At which biaxial strain in the (001) plane does the Fermi velocity of CoSi2 (fluorite) reach 7.256 ×10⁵ m/s, within 0.010 ×10⁵ m/s? We answer this with a series of PBEsol calculations in Elk. The crystal structures used here had been relaxed beforehand with a different method, r2SCAN. Because the runs could be performed only at -3, -2, -1 and 0 %, the search for the wanted value is restricted to these settings.

The search opens with a run at 0 %, which gives 7.508 ×10⁵ m/s. With the first run at a limit of the range and its value too high, the search could move in one direction only. It turned next to -2 %, and the result was 7.407 ×10⁵ m/s.

The previous step moved toward the target without reaching it, so we continue to -3 %, which yields 7.252 ×10⁵ m/s. This lies within the tolerance, so the search ends here.